Setting the minimum direct gap of InS (single layer) by adjusting the strain along a shortest lattice vector under uniaxial stress

Using GPAW at the r2SCAN+D3(BJ) level, I search for the strain along a shortest lattice vector under uniaxial stress that brings the minimum direct gap of InS (single layer) to 2.16 eV, with a tolerance of 0.02 eV. The structures used here had been relaxed beforehand with PBEsol, a different method. Calculations were feasible at 0, +1.5, +3 and +4.5 % and at no other setting.

My first run, at 0 %, gives 2.48 eV. My first result, obtained at one limit of the settings, exceeded the target. With only one direction left to explore, I ran +3 % next and obtained 2.27 eV. Drawing a straight line through the two most recent results, I place the target at about +4.6 %. The calculation at +4.5 %, the closest setting available, yields 2.16 eV. This is close enough to 2.16 eV to meet the tolerance, and I stopped there.

Below, the runs appear in the order of their execution.

<table>
<tr><th>strain (%)</th><th>minimum direct gap (eV)</th></tr>
<tr><td>0</td><td>2.48</td></tr>
<tr><td>3</td><td>2.27</td></tr>
<tr><td>4.5</td><td>2.16</td></tr>
</table>